**Density of C (diamond) as a function of biaxial strain in the (110) plane**

The aim is to find the biaxial strain in the (110) plane at which the density of C (diamond) reaches 3.345 g/cm³, within 0.020 g/cm³. This is determined by calculations with r2SCAN in the unnamed plane-wave code. The admissible settings for a run are limited to -3, -1.5, 0, +1.5 and +3 %.

The search begins at -3 %, where the result is 3.741 g/cm³. At this stage the result was too high. It is known that stretching a crystal usually lowers its density. Accordingly, the search moved to 0 %, where the calculated value was 3.536 g/cm³. A linear estimate from the last two runs places the target near +2.8 %. The closest available setting is +3 %, which gives 3.343 g/cm³. This result lies within the tolerance, and the search ended.